The target is a mean nearest-neighbour distance of 2.13 Å, with a tolerance of 0.04 Å. There are 13 crystals that contain lanthanum to choose from. We calculate them one at a time, with PBE in VASP. Before starting, look at the mean atomic mass. The table gives it for all candidates.

| candidate | structure | mean atomic mass (u) |
|---|---|---|
| La3InB | Pm-3m | 108 |
| LaSi | Cmcm | 83 |
| LiLaSn2O6 | I-42m | 48 |
| LaZnNO | P4/nmm | 59 |
| LaTiO3 | cubic perovskite | 47 |
| LaMgAlAu | F-43m | 97 |
| LaTl3 | Cu3Au type | 188 |
| La2Ti2O7 | Fd-3m | 44 |
| La3InC | Pm-3m | 109 |
| LaAgAu | P-6m2 | 148 |
| LiLa2RuO6 | P2_1/c | 48 |
| La2SiPbO6 | I4/m | 61 |
| RbLaZrHfO6 | Amm2 | 59 |

Earlier work on crystals that contain lanthanum gives us a hint. If the mean atomic mass is higher, the mean nearest-neighbour distance is mostly larger as well. We follow this hint when choosing.

Let us begin with LaZnNO. Its mean nearest-neighbour distance is 2.25 Å.

This result is too high. So we pick a crystal with a lower mean atomic mass. We choose LiLaSn2O6, whose mean atomic mass is 48 u. It gives 2.15 Å.

This crystal fits. The search is over.